### Finding the pressure that gives MgZn5Sb4 (P-42m) its target lattice parameter a

At which pressure does the lattice parameter a of MgZn5Sb4 (P-42m) hit 6.3679 Å, within 0.0100 Å? We find out by running PBE calculations in VASP. The settings available for runs are 0, 1.5, 3 and 4.5 GPa, and only those.

The first run, at 1.5 GPa, gives 6.2915 Å. So far the result is too low. We know that pressure usually shortens the lattice parameters, so that points to 0 GPa as the next setting. It gives 6.3671 Å. Good enough: it is inside the tolerance band around 6.3679 Å, so no further runs are needed.